Finding the share of S replaced by Se that gives CuS2 (Pnnm) a chosen volume per atom

Using PBE in VASP, I searched for the share of S replaced by Se at which CuS2 (Pnnm) has a volume per atom of 17.443 Å³, with a tolerance of 0.200 Å³. Only a fixed set of settings was available for the calculations, namely 0, 25, 50, 75 and 100 %, so the answer has to be one of these.

A first run was made at 0 %, and the result is 16.723 Å³. The first run used the setting at one end of the available range, and the value it gave was too low. This meant that only the settings on one side of it were left to try, so the next run used 25 %, which gave 17.581 Å³. This is within the tolerance, so the search ended here. An interpolation between the runs suggests that exactly 17.443 Å³ corresponds to about 21.0 %.